### Searching crystals of space group Cm for a target band gap

Which of these 12 crystals of space group Cm reaches a band gap of 2.72 eV, to within 0.20 eV? To find out, we run HSE06 calculations in VASP, one crystal after another. The structures used here were relaxed beforehand with PBE.

For every candidate the mean atomic mass is known in advance, as shown here.

```
candidate	mean atomic mass (u)
Al4B3P7	25.51
Sr2Pb2Bi3Cl3	132.29
Ge2Sn2Te3Se	105.56
Ga2AsP	61.34
GeSnSb2Te3Se2	108.40
HfSnC2	80.31
Ba2SrTi4PbO12	47.65
Si2Ge	42.93
Mg2ZnCdO4	36.30
HfTi3O8	37.51
ZrHf2GeO8	54.07
Si8Ge3Sn	46.77
```

Among crystals of space group Cm, a higher mean atomic mass has mostly gone with a smaller band gap in earlier results, and the search uses this to choose candidates.

1. For Ba2SrTi4PbO12, the first candidate, we get 3.69 eV.
2. Too high, so we pick a candidate with a higher mean atomic mass. HfSnC2 has 80.31 u and gives 2.64 eV.

That matches 2.72 eV within the tolerance, so this crystal is the one, found after two runs.